This search varies the pressure for Ru (hcp). The target is a Fermi velocity of 6.606 ×10⁵ m/s, give or take 0.007 ×10⁵ m/s. The calculations use PBE in FLEUR MaX-R8.1. Structure relaxation was done separately, with PBEsol. Calculations can be done for 0, 2, 4 and 6 GPa and for no other setting.

The search begins with a run at 4 GPa, which gives 6.652 ×10⁵ m/s.

The value is too high. With one point the direction is unclear. At 6 GPa, the second run gives 6.696 ×10⁵ m/s.

The last two runs, joined by a straight line, hit the target near 1.9 GPa. The closest available setting is 2 GPa, which gives 6.608 ×10⁵ m/s.

This result meets the target. The search stops after three runs.